The biaxial strain in the (0001) plane is varied until the in-plane stress of LaZnNi2 (P6_3/mmc) equals 1.877 GPa to within 0.400 GPa. Each run is a calculation with PBEsol in VASP. The set of admissible settings is restricted to -2.4, -1.2, +1.2 and +2.4 %.

The search begins at +2.4 %, where the result is 3.627 GPa.

At this stage the result is too high. It is known that more stretching needs more tensile stress. The search therefore moves to +1.2 %, where the calculated value is 1.946 GPa.

The deviation from 1.877 GPa is within the tolerance. The search is therefore complete after two runs.